Candidates from a set of 11 crystals that contain aluminium are calculated in turn, with HSEsol in VASP 6.6.1, until one has a band gap within 0.100 eV of 5.377 eV. The structures used here are those obtained by relaxation with PBE.

For all candidates, the mean atomic mass is known in advance. The values are as follows.

| candidate | mean atomic mass (u) |
|---|---|
| AlN (wurtzite) | 20.49 |
| Al2GaN3 (P-3m1) | 27.62 |
| Al3SbAs2 (I-4m2) | 58.76 |
| AlGaAg2S4 (Ama2) | 55.09 |
| Al2SbP (R3m) | 51.67 |
| AlGa2SbAs2 (Imm2) | 73.01 |
| AlGaInB3P3N3 (P3) | 31.57 |
| Sc4AlInN6 (C2) | 33.81 |
| Sc8AlGaN10 (R-3m) | 29.82 |
| AlInO3 (P6_3/mmc) | 37.96 |
| ScAlN2 (P4/mmm) | 24.99 |

Among crystals that contain aluminium, a higher mean atomic mass has mostly gone with a smaller band gap in earlier results. The choice of candidates follows this.

The search starts with AlInO3, which gives 3.673 eV. Since the value is too low, the search moves to a lower mean atomic mass. AlN, with 20.49 u, gives 5.333 eV. The search is complete. This crystal is the one that was looked for.